This section determines the share of Nb replaced by Ti at which ZrNb3B8 (P6/mmm) has a mean nearest-neighbour distance of 1.998 Å, within 0.003 Å, using PET-OMat-S in UPET. Only the following settings are available for the runs: 0, 33.3, 66.7 and 100 %.

At 0 %, the first run gives 2.021 Å. Because the opening run already used the outermost setting and came out too high, the search could move in one direction only. The next run used 66.7 %, with the result 1.980 Å. According to a straight line through the last two runs, about 37 % should meet the target. The run at 33.3 %, the closest setting, gives 1.999 Å. Since the result falls within the tolerance of the target, the search ends.